The share of Si replaced by Ge at which FeSi2 (P4/mmm) reaches a desired lattice parameter a

We look for the share of Si replaced by Ge that brings the lattice parameter a of FeSi2 (P4/mmm) to 2.8159 Å, within 0.0070 Å, using PBEsol calculations in the unnamed plane-wave code. Only the settings 0, 25, 50, 75 and 100 % are available for calculation.

The search opens at 25 % with a result of 2.7072 Å. We are below the target but cannot yet tell which way to move, so the next run uses 0 % and returns 2.6764 Å. The result moved away from the target, so we go the other way, to 50 %, which returns 2.7412 Å. We continue in the same direction to 100 % and obtain 2.8125 Å. The value of 2.8125 Å at 100 % meets the target, so we stop here, after four runs.

The table below lists every run described above, in the order we carried them out.

| share replaced (%) | a (Å) |
|---|---|
| 25 | 2.7072 |
| 0 | 2.6764 |
| 50 | 2.7412 |
| 100 | 2.8125 |